The aim was to find the pressure at which BiSbO4 (Cmmm) attained a lattice parameter a of 7.10 Å within 0.01 Å. Calculations were performed with PBEsol in SIESTA 5.4.2. Only the settings 0, 4, 8 and 12 GPa were available for the calculations.

The starting point was 0 GPa, with a result of 7.16 Å. The next step followed from the fact that pressure usually shortens the lattice parameters. Given that the value so far was too high, 4 GPa was evaluated and produced 7.11 Å. The target of 7.10 Å was thus met within the tolerance, and no further runs were made.